Our aim is to tune the biaxial strain in the (0001) plane until the maximum zone-centre phonon frequency without LO shift of NbN (NiAs type) equals 636 cm⁻¹ within 1 cm⁻¹, with every step computed using PBEsol in VASP. The calculations, however, can only be carried out at 0, +1, +2 and +3 %, and at no other settings.

Starting at 0 %, we obtain 662 cm⁻¹. An extreme setting was used for the first run, and the value it produced is too high. This leaves settings on one side only, and the natural next step is +2 %. That run gives 644 cm⁻¹.

The linear estimate based on the two most recent runs is about +2.9 %. Since +3 % is the nearest setting available, we calculate there and find 636 cm⁻¹. The result is close enough to the target value of 636 cm⁻¹ to fall within the tolerance, and the search is complete after three runs.